## Search over pressure for a prescribed lattice parameter a of TiSiPb2O6 (P4/mmm)

This search determines the pressure that brings the lattice parameter a of TiSiPb2O6 (P4/mmm) to 5.3667 Å, within 0.0030 Å. Calculations use MACE-MPA-0 and are performed in MACE. Runs are available only at the following settings: 0, 2.5, 5 and 7.5 GPa.

The initial calculation at 7.5 GPa yields 5.3483 Å. Because pressure usually shortens the lattice parameters, and the value obtained so far is too low, the search moves to 2.5 GPa. This run gives 5.3887 Å. A straight line through the last two runs reaches the target at about 5.2 GPa. The nearest available setting is 5 GPa, which gives 5.3679 Å. This value lies within the tolerance around the target of 5.3667 Å, so the search stops here.